We want to find, among 10 crystals that contain titanium, one with a minimum direct gap of 1.83 eV, give or take 0.04 eV. I calculate the minimum direct gap with vdW-DF-C09 in SIESTA 5.4.2 for one candidate after the other. I should mention that the geometries were relaxed with r2SCAN before these calculations were done. Here are the candidates with their mean atomic masses, which are known in advance:

| candidate | structure | mean atomic mass (u) |
|---|---|---|
| Sr2ZrTiO6 | P4/mmm | 41.03 |
| Sr2HfTiO6 | P4/mmm | 49.76 |
| TiSnPb2O6 | R3m | 67.70 |
| ZrTiPb2O6 | R3m | 64.95 |
| HfTi2SiO8 | C2/m | 35.86 |
| Sr2TiSnO6 | P4/mmm | 43.78 |
| La2TiO5 | Pnma | 50.71 |
| HfTi3O8 | Pmmm | 37.51 |
| Ba2SrTi3O9 | Cmmm | 43.32 |
| Ti2SiSnO8 | Pmmm | 30.88 |

Earlier results for crystals that contain titanium show that those with a higher mean atomic mass mostly have a larger minimum direct gap, so I used that to guide the choice.

The first calculation, for Ti2SiSnO8, gave 1.21 eV. That is too low, so the next candidate has a higher mean atomic mass: Ba2SrTi3O9, with 43.32 u. It gave 1.94 eV. From the two latest results, a straight line suggests a mean atomic mass of roughly 41.45 u. Among the remaining candidates, Sr2ZrTiO6 is closest with 41.03 u. Its result was 2.14 eV. With Sr2ZrTiO6, the result went the wrong way, which shows that the mean atomic mass doesn't decide everything. I continued the search. Since the result is above the target, I moved to a lower mean atomic mass and took HfTi2SiO8 (35.86 u), which gave 1.81 eV. That matches the target of 1.83 eV within the tolerance, so this is the crystal I was looking for. It took four runs to find it.